# Searching crystals of space group P4mm for a given formation energy

Problem: which of the 10 crystals of space group P4mm has a formation energy of -0.4632 eV/atom, to within 0.0400 eV/atom? The formation energy is calculated with optB88-vdW in CP2K 2026.2, one candidate at a time.

The following table lists the volume per atom for each candidate, taken from earlier calculations.

```
candidate	volume per atom (Å³)
YTaCu2Si4	16.206
Cd4TeSeS2	25.273
IrRuSiGe	14.148
YNbCu2Si4	16.264
YHfCu2Si4	16.866
Ca2CdSnCl8	28.038
YVCu2Si4	15.561
Cd4TeSe2S	25.108
ZnGeS2	21.803
CsKHCl	33.025
```

Earlier results for crystals of space group P4mm show that those with a larger volume per atom mostly have a lower formation energy. This guides the choice.

Candidate 1 is ZnGeS2, with a formation energy of -0.3124 eV/atom. Too high. We therefore take Cd4TeSe2S, whose volume per atom is larger (25.108 Å³), and obtain -0.4755 eV/atom. This is the crystal we were looking for, so the search ends here.